## Setting the work function of VO2 (P4_2/mnm) by adjusting the thickness of a film with (100) faces

This page records a search for the thickness of a film with (100) faces at which the work function of VO2 (P4_2/mnm) comes to 5.526 eV, with a tolerance of 0.010 eV. All runs use PBE in VASP 6.6.1. The set of possible runs is fixed: 4.6, 6.9, 9.2 and 11.5 Å.

The first run, at 9.2 Å, gives 5.787 eV. The value is too high, but one run alone does not tell us which way to move. A second run at 6.9 Å gives 5.777 eV. Right direction, not far enough: the next run goes on to 4.6 Å and gives 5.528 eV. That is close enough to the target of 5.526 eV, and the search stops after three runs.